Reaching a target lattice parameter a in InGeSbTe4 (I-4m2) by adjusting the pressure

We seek the pressure at which InGeSbTe4 (I-4m2) has a lattice parameter a of 5.805 Å, to within 0.010 Å. The answer comes from r2SCAN calculations run in the unnamed plane-wave code. Runs can be carried out at 0, 2, 4, 6 and 8 GPa, and at no other setting.

The initial run is made at 0 GPa and gives 6.055 Å. So far the value is too high. The relevant fact is that pressure usually shortens the lattice parameters. Accordingly, 2 GPa is tried next. Its result is 5.979 Å.

Drawing a straight line through the two latest points places the target near 6.6 GPa. The run is made at 6 GPa, the nearest available setting, and gives 5.857 Å. A straight line through the last two runs reaches the target at about 7.7 GPa. The nearest available setting is 8 GPa, which gives 5.806 Å. The target of 5.805 Å is thus met within the tolerance. The search ends after four runs.